Target density of InAlN2 (P3m1) and the corresponding strain along [0001] under uniaxial stress

This memo sets out a search for the strain along [0001] under uniaxial stress giving InAlN2 (P3m1) a density of 5.42 g/cm³ within 0.01 g/cm³, using PBEsol calculations in the unnamed plane-wave code. For this study, calculations are possible at -3, -1.5, 0, +1.5 and +3 % and at no other setting.

We began at 0 %, which gives 5.46 g/cm³. With the current result too high, the search moves to +3 %, because stretching a crystal usually lowers its density. The new value is 5.38 g/cm³. The last two runs, joined by a straight line, point to about +1.5 %. The run at +1.5 %, the nearest available, gives 5.42 g/cm³. That is close enough to the target, and the search stops at this point.